The target was an elastic constant C13 of 26 GPa, within 1 GPa, and the candidates were 14 crystals of space group R-3m that contain tellurium. I calculated them one at a time with PBEsol in VASP 6.6.1.

For each candidate, the formation energy from earlier calculations is shown in the table.

\begin{tabular}{lr}
\hline
candidate & formation energy (eV/atom) \\
\hline
YTlTe2 & -1.032 \\
AgSbTe2 & -0.084 \\
Bi4Te2Se & -0.208 \\
TlBiTe2 & -0.275 \\
Mg2TeSe & -1.016 \\
BaSnTe2 & -0.959 \\
RbBiTe2 & -0.597 \\
SnPb4Te3S2 & -0.400 \\
ZnPbTe2 & -0.236 \\
KLuTe2 & -1.310 \\
RbLuTe2 & -1.303 \\
InBiTe2 & -0.235 \\
Pb2TeS & -0.444 \\
Ge3SnTe4 & -0.134 \\
\hline
\end{tabular}

For crystals of space group R-3m that contain tellurium, a higher formation energy had mostly gone with a higher elastic constant C13 in earlier results. I chose candidates with that in mind.

I started with SnPb4Te3S2, which gave 40 GPa.

Since the value was too high, I went for YTlTe2, with a lower formation energy of -1.032 eV/atom. It came out at 26 GPa.

Since that was close enough to 26 GPa, this crystal was the one sought.